Among 12 crystals of space group I-4, we seek one with a longitudinal speed of sound of 7.887 km/s ± 0.100 km/s, computing candidates in turn with PET-OMat-S using UPET. For guidance, the mean atomic mass of each candidate is listed:

| candidate | mean atomic mass (u) |
|---|---|
| HfSn5N8 | 63 |
| MgZnCd2S4 | 55 |
| Li2InBS4 | 33 |
| Zn2SiGeP4 | 44 |
| LiIn2AgS4 | 59 |
| BeCdSi2P4 | 38 |
| VCu4O4 | 41 |
| VGaCu2Se4 | 70 |
| Al4SbAsP2 | 46 |
| LiPbBO4 | 41 |
| CdCuGe2P4 | 56 |
| Si9Ge | 33 |

For crystals of space group I-4, earlier results link a higher mean atomic mass mostly to a lower longitudinal speed of sound. This guides the selection.

First, LiIn2AgS4 is calculated: 4.019 km/s. Too low. A lower mean atomic mass is needed, so Si9Ge (mean atomic mass 33 u) is calculated, giving 7.908 km/s. This is the crystal sought, found after two runs.